Using PBE in VASP 6.6.1, we look for the strain along [001] under uniaxial stress at which ZnTe (zinc blende) reaches a volume per atom of 29.510 Å³, allowing 0.010 Å³ either way. Runs can only be done at the following settings: -1.6, -0.8, 0, +0.8 and +1.6 %.

Our first run is at -0.8 %, with a result of 29.439 Å³.

Given that stretching a crystal usually gives it more volume, and with the last value too low, the search moves on to 0 %. That run gives 29.505 Å³. The target of 29.510 Å³ is met within the tolerance, and the search ends here.